## Matching a wanted Fermi velocity within crystals that contain phosphorus

Target: a Fermi velocity of 7.852 ×10⁵ m/s within 0.200 ×10⁵ m/s, among 9 crystals that contain phosphorus. Each candidate is calculated in turn with r2SCAN+D3(BJ) in VASP 6.6.1. Earlier calculations give the following values of mean nearest-neighbour distance for the candidates:

```
candidate,structure,mean nearest-neighbour distance (Å)
InBAsP,R3m,2.136
WP2,I4/mmm,2.585
BSbAsP,R3m,2.131
Ba2P,R-3m,3.169
BSbP2,P3m1,2.148
Ca2P,R-3m,2.824
Al2SbP,P4/mmm,2.678
PbP,P-3m1,2.756
MgGeP2,R-3m,2.550
```

The choice is guided by earlier results for crystals that contain phosphorus: where the mean nearest-neighbour distance is larger, the Fermi velocity is mostly lower.

Starting with BSbP2 gives 7.246 ×10⁵ m/s. This is too low, so a crystal with a smaller mean nearest-neighbour distance comes next: BSbAsP, with 2.131 Å. It gives 13.618 ×10⁵ m/s. Too high, hence a larger mean nearest-neighbour distance. InBAsP, at 2.136 Å, gives 7.838 ×10⁵ m/s. The result is within the tolerance, and this crystal is the one sought.